Selecting among films that contain gallium a crystal with a chosen minimum direct gap

Here we search 10 films that contain gallium for one with a minimum direct gap of 2.04 eV, accepting a deviation of 0.06 eV. The calculations, made one candidate at a time, use r2SCAN in the unnamed code.

Before we begin, it is helpful to see the mean nearest-neighbour distance of each candidate. The values in the table come from earlier calculations.

```
candidate	crystal structure	film	mean nearest-neighbour distance (Å)
Li5Ga5Te8Se2(11-20)	–	11 Å, Se at the surface	2.51
GaBSb2(11-20)	R3m	4.0 Å	2.31
GaAlAs2(11-20)	P3m1	8.0 Å	2.42
GaAlN2(11-20)	R3m	6.3 Å	1.84
Sr2TaGaO6(100)	I4/m	5.5 Å	1.98
GaP(110)	zinc blende	15.4 Å	2.34
Ga5As2P3(11-20)	R3m	7.9 Å	2.35
GaAg2BS4(100)	I-4	13.7 Å	2.13
GaSb(11-20)	wurtzite	6.4 Å	2.64
AlGa2InSb4(11-20)	R3m	11.0 Å	2.67
```

For films that contain gallium, earlier results suggest a simple rule: where the mean nearest-neighbour distance is larger, the minimum direct gap is mostly smaller. We let this rule guide the search.

1. To begin with, we calculate GaSb(11-20) and find a minimum direct gap of 1.19 eV.
2. We are below the target, so we look for a smaller mean nearest-neighbour distance. The choice falls on GaAlAs2(11-20), with 2.42 Å, which gives 2.07 eV.

This is the crystal we were looking for, and the search ends here after two runs.